The question is which of 12 crystals that contain sulfur has a volume per atom of 24.59 Å³, within 0.50 Å³. We calculate the volume per atom one candidate at a time, with LDA in SIESTA.

The mean atomic mass is already known for each candidate, as listed below.

```
candidate   structure  mean atomic mass (u)
Cd5Te2SeS2        R3m                    96
TiSn2SeS5        P3m1                    58
Zn7SeS6          Imm2                    52
Mo3SnS8          Imm2                    55
Cu2TeS           P4mm                    72
MnS            P4/nmm                    43
WSeS               Cm                    98
Sn2TeSeS2        P3m1                    85
ZrHf3S8          P2/m                    74
HfPtSe3S           Pm                   107
Nb2CS2          P-3m1                    52
ScSb3Te5S         R3m                   108
```

For crystals that contain sulfur, earlier results suggest that where the mean atomic mass is higher, the volume per atom is mostly larger as well. That points us toward the next candidate. For Cd5Te2SeS2, the first candidate, the volume per atom is 27.65 Å³. Since the value is too high, we pick a candidate with a lower mean atomic mass. That is Sn2TeSeS2, at 85 u, which yields 24.80 Å³. The search is complete after two runs, since this crystal meets the requirement.